Ba2LaNbO6 (C2/m): locating the biaxial strain in the (001) plane that yields a chosen density

The aim is to find the biaxial strain in the (001) plane that brings the density of Ba2LaNbO6 (C2/m) to 6.409 g/cm³, within a tolerance of 0.010 g/cm³. The calculations are carried out with PBEsol in VASP 6.6.1. No settings other than -3.6, -2.4, -1.2 and 0 % could be computed in this series.

At -2.4 %, the result was 6.482 g/cm³. The present result is too high, and because stretching a crystal usually lowers its density, the appropriate side of the range is clear. The next run, at -1.2 %, returned 6.406 g/cm³. The target is thus met within the tolerance, and the search concludes. Interpolation between the runs places exactly 6.409 g/cm³ near -1.25 %.